We look for the crystal among 12 crystals that contain antimony whose isotopically pure lattice thermal conductivity at 300 K is 18.27 W/(m K), within 0.40 W/(m K), and calculate the isotopically pure lattice thermal conductivity at 300 K of one candidate at a time with PBEsol in the unnamed code. The following table reports the Debye temperature of each candidate as known from earlier calculations.

| candidate | structure | elastic Debye temperature (K) |
|---|---|---|
| Ga2In2Sb3As | Pmm2 | 228 |
| Ga5InSb6 | P3m1 | 238 |
| Zn2SiGeSb4 | I-4 | 260 |
| Ga3InSb2As2 | P3m1 | 260 |
| In6Sb2AsP3 | P3m1 | 232 |
| Al2GaInSb4 | P-4m2 | 248 |
| Al2GaIn2Sb5 | R3m | 231 |
| In4SbAs2P | R3m | 229 |
| Ga7Sb6As | R3m | 262 |
| In7Sb6As | R3m | 198 |
| Ga6SbP5 | P3m1 | 365 |
| In5Sb4As | R3m | 199 |

Earlier results indicate that, within crystals that contain antimony, the isotopically pure lattice thermal conductivity at 300 K is mostly higher where the Debye temperature is higher. This trend guides the selection.

The search starts with In4SbAs2P, whose isotopically pure lattice thermal conductivity at 300 K comes out at 10.09 W/(m K).

That is too low, so the next candidate has a higher Debye temperature: Ga7Sb6As, at 262 K. It gives 18.14 W/(m K).

This crystal is the one the search looks for, so the search ends.